To find which of 9 crystals that contain niobium reaches a Debye temperature of 400.90 K within 10.00 K, we ran PET-OMAD-S calculations in UPET, one candidate at a time.

Earlier calculations had given the volume per atom for every candidate, as shown in the following table.

\begin{tabular}{lrr}
\hline
candidate & structure & volume per atom (Å³) \\
\hline
Ta3NbSiC3 & Immm & 12.39 \\
TaNb2MoC2 & P3m1 & 13.34 \\
HfNb3Si4 & Pm & 15.51 \\
Nb6As5P & C2 & 16.94 \\
Nb4AlRuC2 & P-3m1 & 13.92 \\
NbW2Mo & Imm2 & 16.01 \\
HfTiNbN3 & P3m1 & 10.42 \\
TaNbB2 & Amm2 & 11.18 \\
Ba2Nb2O7 & C2/m & 20.11 \\
\hline
\end{tabular}

We used a trend from earlier results for crystals that contain niobium: those with a larger volume per atom mostly have a lower Debye temperature. We started with TaNbB2, which gave 601.19 K. Since the result was too high, we chose Nb6As5P, with a larger volume per atom (16.94 Å³). Its result was 407.06 K. This crystal met 400.90 K, which ended the search after two runs.